Our task is to find the biaxial strain in the (010) plane at which WMo (Cmmm) has a volume per atom of 16.05 Å³, within 0.03 Å³. Calculations with PBE, run in CP2K 2026.2, will answer it. Only the settings -1.5, -0.75, 0, +0.75 and +1.5 % are open to calculation, and no values in between can be tried.

At +1.5 %, the starting point, the result is 16.16 Å³.

So far the value is too high. Physics gives a clear hint here: stretching a crystal usually gives it more volume. Following that hint, we move to 0 % and obtain 15.90 Å³.

Drawing a straight line through the last two results, we expect the target at roughly +0.87 %. We run at +0.75 %, the closest available setting, and obtain 16.03 Å³.

This meets the tolerance, and no further runs are needed.